For 9 crystals of space group Fm-3m, the question is which one has a Debye temperature of 130 K within 10 K. Runs use PBEsol with the unnamed code, one crystal at a time.

The table lists the volume per atom of every candidate, taken from earlier calculations.

```
candidate   volume per atom (Å³)
Cs2ZrI6                    42.59
Cs2GePbCl6                 31.71
Ba2LiReO6                  13.07
Sr2LiReO6                  11.90
Sr2HfPbO6                  14.40
BaCa3                      43.93
Ba2TaAlO6                  12.51
Ca2LiReO6                  11.12
HfZn3                      15.46
```

In earlier results for crystals of space group Fm-3m, those whose volume per atom is larger mostly have a lower Debye temperature. The selection follows this rule, restricted to crystals of space group Fm-3m. A first calculation for Sr2HfPbO6 yields 420 K. The next candidate, Cs2ZrI6, has a larger volume per atom of 42.59 Å³ and gives 105 K. The next candidate, Cs2GePbCl6, has a smaller volume per atom of 31.71 Å³ and gives 185 K. No untried candidate has a volume per atom between 31.71 Å³ and 42.59 Å³, the interval indicated by the search rule and the results obtained. The search stopped after three runs. Closest value: 105 K, for Cs2ZrI6.